# Finding the wanted minimum direct gap among crystals that contain aluminium

Goal: among 13 crystals that contain aluminium, one with a minimum direct gap of 1.9 eV, within 0.1 eV. The minimum direct gap is calculated per candidate with PBE in VASP. For each candidate the volume per atom is already known from previous calculations, as shown below.

| candidate | volume per atom (Å³) |
|---|---|
| YAlO3 (P3m1) | 12.63 |
| YSc4AlN6 (C2/m) | 11.66 |
| AlGa4InN6 (Cm) | 12.21 |
| AlGa4N5 (R3m) | 11.54 |
| ScTaAl2O7 (Cmmm) | 11.02 |
| NbAlO4 (P2_1/c) | 9.64 |
| AlGa3In2P6 (Cm) | 22.60 |
| Al6SbAs3P2 (Cm) | 23.56 |
| NaAlO2 (Fd-3m) | 16.05 |
| AlBP2 (P3m1) | 16.13 |
| Zn2Al3GaO8 (Cm) | 10.38 |
| ScAl5Ga2N8 (P-42m) | 11.39 |
| ScAlO3 (I4/mcm) | 9.62 |

The search is guided by earlier results for crystals that contain aluminium: where the volume per atom is larger, the minimum direct gap is mostly smaller.

1. For YSc4AlN6, the first candidate, the calculation gives 0.7 eV.
2. The value is too low. ScAlO3, with a smaller volume per atom of 9.62 Å³, comes next and gives 2.8 eV.
3. A straight line through the last two results puts the target at a volume per atom of about 10.49 Å³. Of those left, Zn2Al3GaO8 comes nearest (10.38 Å³), and it gives 2.2 eV.
4. This is too high, so the next candidate has a larger volume per atom: AlGa4N5, with 11.54 Å³. It gives 1.9 eV.

This crystal is the one that was looked for, and the search ends.